**Adjustment of pressure to reach a specified volume per atom for WMoS4 (P-6m2)**

This search addresses the pressure at which WMoS4 (P-6m2) attains a volume per atom of 15.9 Å³ (tolerance 0.1 Å³), using GPAW 26.7.0 at the PBE+D3(BJ) level. Calculations were restricted to 0, 2, 4 and 6 GPa.

The search is started at 4 GPa, where 16.3 Å³ is obtained. 6 GPa was tried next, because the value so far was too high and pressure lowers the volume per atom. It gave 16.0 Å³. The target of 15.9 Å³ is thus met within the tolerance, and no further runs were required.